**The volume per atom of CaSn3 (Cu3Au type) as a function of biaxial strain in the (110) plane**

Goal: a volume per atom of 26.7 Å³ for CaSn3 (Cu3Au type), within 0.1 Å³, by choice of biaxial strain in the (110) plane. The runs are done with PBEsol in CP2K. The choice of settings is limited to -3, -1.5, 0, +1.5 and +3 %.

The search begins at -3 %, with a result of 26.2 Å³. It is known that stretching a crystal usually gives it more volume. The value so far is too low, so the next run uses 0 %, with a result of 27.0 Å³. A straight line through the last two points hits the target at about -1.1 %. At -1.5 %, the closest available, we obtain 26.5 Å³. Both neighbouring settings, -1.5 % and 0 %, miss the tolerance, although the target of 26.7 Å³ lies between their results. The search therefore reports -1.5 % as the closest, with 26.5 Å³. Interpolating linearly between the two results gives an estimate of about -0.9 %.